Calculations with PET-OMAD-S, run in UPET, are used to locate the strain along [001] under uniaxial stress at which the uniaxial stress of Ba2ZrTiO6 (P4/mmm) comes to 3.944 GPa, with a tolerance of 0.400 GPa. Calculations are available at -1.6, -0.8, +0.8 and +1.6 % and at no other settings.

The search opens with a run at -0.8 %, which gives -2.161 GPa. It is known that more stretching needs more tensile stress. Given a value that is too low, the search turns to +0.8 %, where the result is 1.980 GPa. Drawing a straight line through the two latest points, one expects the target at roughly +1.56 %. At +1.6 %, the nearest setting available, the calculation gives 3.825 GPa. This lies within the tolerance of the target, and the search ends after three runs.